We want the mean nearest-neighbour distance of TiSnS4 (single layer) to be 2.5082 Å, within 0.0020 Å, and vary the biaxial strain in its plane to get there. The calculations use PBE in the unnamed plane-wave code. Possible runs are restricted to the settings -3, -1.5, 0, +1.5 and +3 %.

Run 1 is at 0 %. It gives 2.4851 Å. So far the result is too low. From physics we know that stretching a crystal usually moves its atoms apart. Following that, the next run is at +1.5 %, which gives 2.4967 Å. Drawing a straight line through the last two points puts the target near +3.0 %. We run at +3 %, the closest setting, and get 2.5084 Å. Since this lies within the tolerance, the setting is accepted and the search ends.